## Searching crystals that contain hafnium for a wanted formation energy

Which of 10 crystals that contain hafnium has a formation energy of -0.40 eV/atom, within 0.06 eV/atom? We calculate the formation energy with PET-OMAD-S in UPET 0.3.1, one candidate at a time.

For each candidate, the volume per atom is already known from earlier calculations. The values are collected in the following table.

| candidate | structure | volume per atom (Å³) |
|---|---|---|
| Zr3Hf | Cu3Au type | 22.020 |
| Hf4SiC | Imma | 18.680 |
| ZrHfSi2SeS | Imm2 | 17.093 |
| HfTaVN3 | P3m1 | 10.129 |
| ZrHf2NbN4 | Cmmm | 11.249 |
| ZrHfAu4 | C2/m | 18.063 |
| Hf2SiGeTe8 | Pmmm | 30.200 |
| HfTiSi2 | Cmmm | 15.746 |
| HfTi3N4 | Pm-3m | 9.903 |
| CaHfH6 | C2/m | 7.673 |

When choosing among crystals that contain hafnium, it helps that a larger volume per atom has mostly gone with a higher formation energy in earlier results for such crystals. We let this guide the search. Starting with Hf2SiGeTe8, we find a formation energy of -0.19 eV/atom. That is too high, so next we take a crystal with a smaller volume per atom: Zr3Hf, whose volume per atom is 22.020 Å³. It gives 0.04 eV/atom. The result for Zr3Hf moved away from the target, against the rule of thumb, so volume per atom is not all that matters. The search goes on. We are too high, which points to a crystal with a smaller volume per atom. With 18.063 Å³, ZrHfAu4 fits, and it gives -0.63 eV/atom. A linear estimate from the last two results suggests a volume per atom of roughly 19.421 Å³. Hf4SiC, with 18.680 Å³, is the nearest candidate left, and its result is -0.38 eV/atom. With that, this crystal meets the target of -0.40 eV/atom, and no further candidates need checking.